The question here was which of the 10 crystals that contain scandium reaches an effective electron mass of 0.355 mₑ to within 0.009 mₑ. I used rev-vdW-DF2 in CP2K and calculated the candidates one after the other. The atomic positions and cell shapes come from a relaxation that I had done before with r2SCAN.

The table below lists the band gap of each candidate, taken from earlier calculations.

```
candidate             band gap (eV)
Sc5InN6 (Cm)                   1.12
Sc2AlInN4 (Pmm2)               1.20
Sc2GaN3 (P-3m1)                0.78
Sc2GaInN4 (Pmm2)               1.50
Sc2H2C (I-4m2)                 0.83
La2Sc8AlInN12 (C2/m)           0.54
ScAgF4 (R-3m)                  2.39
Sc3Al2InN6 (C2)                1.28
Sc3AlInN5 (R3m)                0.88
MgSc4ZnO8 (F-43m)              3.52
```

My choice was guided by a trend in earlier results for crystals that contain scandium: those with a larger band gap mostly also have a larger effective electron mass.

The first candidate I calculated was Sc2GaInN4, and its effective electron mass came out as 0.486 mₑ. Because the result was too high, I looked for a smaller band gap and chose Sc3Al2InN6 at 1.28 eV. I got 0.471 mₑ. Since the result was above the target, I moved to a smaller band gap and tried Sc5InN6 (1.12 eV), which gave 0.545 mₑ. The result of Sc5InN6 went against the trend I had assumed, which means the band gap does not explain everything. I continued with the remaining candidates. Because the result was too high, I looked for a smaller band gap and chose Sc2GaN3 at 0.78 eV. I got 0.402 mₑ. Using the last two results for a linear estimate, I expected the target at a band gap of about 0.67 eV. Among the remaining crystals, La2Sc8AlInN12 with 0.54 eV was the nearest, and its result was 0.356 mₑ. This crystal matches the target of 0.355 mₑ within the tolerance, which ended my search.